### Mean nearest-neighbour distance of Sb2Te3 (single layer) as a function of biaxial strain in its plane

At which biaxial strain in its plane does the mean nearest-neighbour distance of Sb2Te3 (single layer) reach 3.1030 Å, within 0.0030 Å? We answer this with PBE calculations in CP2K. Settings available for runs: -3, -1.5, 0, +1.5 and +3 %. Intermediate values are not covered.

We start at 0 % and obtain 3.0718 Å. The current result is too low, and stretching a crystal usually moves its atoms apart. The search therefore moves to +1.5 % and obtains 3.0878 Å. A straight line through the last two runs reaches the target at about +2.9 %. The nearest available setting is +3 %, which gives 3.1043 Å. That is close enough to the target of 3.1030 Å, and no further runs are needed.